### Candidates among crystals that contain nickel for a required density

To find which of 9 crystals that contain nickel has a density of 13.66 g/cm³ within 0.20 g/cm³, calculations with PW91 in GPAW were carried out candidate by candidate.

For all candidates, the mean atomic mass is known in advance, as listed below.

```
candidate              mean atomic mass (u)
NiP2 (C2/c)                           40.21
HfNiSi (half-Heusler)                 88.42
NiPdRuSi6 (P3m1)                      48.30
AlNiCu (I4mm)                         49.74
NiSb (zinc blende)                    90.23
NiPdPtRu (Pmmm)                      115.32
LiZn2Ni (Heusler)                     49.10
LiNiIO6 (P312)                        32.06
NiPtRuSi6 (P3m1)                      58.15
```

Earlier results for crystals that contain nickel show that those with a higher mean atomic mass mostly have a higher density. This relation was used to guide the choice of candidates.

A value of 9.06 g/cm³ was obtained for the first candidate, HfNiSi. As the value fell short of the target, NiPdPtRu, whose mean atomic mass is higher at 115.32 u, was calculated next and gave 13.70 g/cm³. With this, the sought crystal was found after two runs in total.